The aim was a minimum direct gap of 2.502 eV for Si2GeSnO8 (Immm), with a tolerance of 0.010 eV, reached by varying the strain along [100] under uniaxial stress. All runs were done in GPAW at the PBE level. The crystal structures had been relaxed with r2SCAN before these calculations. Runs were available for -2, -1, 0, +1 and +2 %, and only for these.

The search began at 0 %, which gave 2.363 eV.

A second run was made at +2 %, because the value was too low and one run did not show the direction. This run gave 2.212 eV.

Taking a straight line through the previous two runs, the target lay at about -1.8 %. -2 % was the nearest setting available and gave 2.508 eV.

This was within the tolerance, and the search ended after three runs.